**Ti3CN2 (Immm): finding the right biaxial strain in the (001) plane for a target density**

Take Ti3CN2 (Immm). Which biaxial strain in the (001) plane gives it a density of 5.43 g/cm³, to within 0.01 g/cm³? We'll find out by running PET-OMAD-S in UPET 0.3.1. We can't pick any setting we like. We can run at -2.4, -1.6, -0.8 and 0 %, and only there.

Let's begin at 0 %. We get 5.37 g/cm³. The last value was too low. We know stretching a crystal usually lowers its density. That tells us the side to search. -1.6 % is next, and it gives 5.49 g/cm³. Draw a straight line through the last two runs. It hits the target at about -0.80 %. The nearest setting we can use is -0.8 %. There we get 5.43 g/cm³. This one is within the tolerance. So we are finished. It took three runs.